Using PBEsol in the unnamed code, we look for the biaxial strain in the plane normal to [001] at which the shortest interatomic distance of NaVSe2 (R-3m) equals 2.524 Å to within 0.002 Å. Keep in mind that calculations are available only at -3.75, -2.11, -0.8, -0.72, 0 and +1.46 %, so the answer has to be one of these settings.

We start at 0 % and obtain 2.554 Å.

So far the result is too high. Recall that stretching a crystal usually moves its atoms apart. Following that, we try −0.72 % next and obtain 2.549 Å.

The linear estimate through the last two runs is about −4.320 %. At −3.75 %, the nearest setting available, the result is 2.524 Å.

That is close enough to the target of 2.524 Å, and the search ends after three runs.